Screening of crystals that contain scandium for a target volume per atom

Among 10 crystals that contain scandium, we seek a crystal whose volume per atom equals 15.573 Å³ to within 0.200 Å³. Candidates are calculated one after the other with PET-OMat-S, using UPET.

The following table lists the candidates together with the mean atomic mass of each, already known.

| candidate | structure | mean atomic mass (u) |
|---|---|---|
| ScTa2GaO8 | Imm2 | 50.4 |
| Sc4AlInN6 | Pm | 33.8 |
| ScIn2N3 | Cmc2_1 | 52.8 |
| YScInN3 | P-3m1 | 48.5 |
| ScNi6C2S2 | Pm | 44.1 |
| ScInN2 | Amm2 | 46.9 |
| YSc2Al3N6 | C2/m | 28.7 |
| Sc2Ta2Al3GaSi4 | C2 | 59.6 |
| ScGeBiTe4 | Cmme | 119.6 |
| Sc3GaN4 | Imma | 32.6 |

In earlier results for crystals that contain scandium, the mean atomic mass and the volume per atom mostly rise together, a higher mean atomic mass corresponding to a larger volume per atom. This trend directs the search. Sc4AlInN6 is calculated first and gives 11.299 Å³. The value lies below the target. Choosing a higher mean atomic mass, the next candidate is ScTa2GaO8 at 50.4 u, giving 11.708 Å³. Since the value is too low, the search moves to a higher mean atomic mass and takes Sc2Ta2Al3GaSi4 (59.6 u), which yields 16.525 Å³. A straight line through the last two results places the target at a mean atomic mass of about 57.8 u. Of the remaining candidates, ScIn2N3 comes nearest (52.8 u), and it gives 15.590 Å³. This is the crystal that was looked for, and the search stops here.